Finding which of the 9 crystals of space group I-4m2 that contain sulfur has a minimum direct gap of 1.158 eV, within 0.060 eV, meant calculating the candidates one after the other, which I did with HSE06@PBE in GPAW 26.7.0. The crystal structures themselves had been relaxed beforehand with PBE. I started from the known mean atomic mass of each candidate, listed in the table below.

```
candidate  mean atomic mass (u)
Cd3Te2S                   104.1
MgZn2SeS2                  49.7
Mg3Se2S                    43.8
ZnCd2S3                    64.4
MgCd2S3                    57.6
ZrHfS4                     66.3
Y2GeS4                     54.1
Zn2CdS3                    56.6
Cd3Se2S                    87.9
```

Since earlier results for crystals of space group I-4m2 that contain sulfur show that a higher mean atomic mass mostly comes with a smaller minimum direct gap, I let this guide the choice. I started with Zn2CdS3, whose minimum direct gap came out at 2.571 eV. Being too high, the result pointed to a crystal with a higher mean atomic mass. That was Cd3Se2S, at 87.9 u, with a result of 1.416 eV. This was too high, which called for a higher mean atomic mass. I chose Cd3Te2S at 104.1 u, and the result was 1.163 eV. This is therefore the crystal the search was meant to find, reached after three runs.